The question here is which of 13 crystals that contain molybdenum has a density of 5.5 g/cm³, within 0.3 g/cm³. We calculate the density one candidate at a time with PET-OMat-S in UPET. We don't have to calculate the mean atomic mass. It is already known for all candidates:

```
candidate          mean atomic mass (u)
WMoSi2C4 (P3m1)                      48
Ta3W4Mo (Pm)                        172
W3MoSi7Ge (Pm)                       76
TaMo3N4 (R-3m)                       66
Ta2WMoN4 (P-6m2)                     87
TiNb3Mo2C3 (P3m1)                    62
Al2Mo (P6/mmm)                       50
TaMoN2 (P6_3/mmc)                    76
RuMoSiGe (Pmm2)                      74
Hf2MoCN2 (P3m1)                      82
AlCo2Mo (Heusler)                    60
TiMoSi2 (Pmn2_1)                     50
Nb2Mo2Se5S (Pm)                      80
```

We can use a trend from earlier results: among crystals that contain molybdenum, the mean atomic mass and the density mostly rise together. So when the density should be higher, we pick a candidate whose mean atomic mass is higher.

We start with Nb2Mo2Se5S, and its density comes out as 6.8 g/cm³. The result exceeds the target, so a lower mean atomic mass is needed. TaMo3N4 has 66 u and gives 10.5 g/cm³. TaMo3N4 doesn't follow the rule of thumb, since its result lies further from the target. So there is more to it than the mean atomic mass. We need to come down, so we choose Al2Mo, whose mean atomic mass is lower, at 50 u. This gives 5.5 g/cm³. This is the one, so we stop the search here.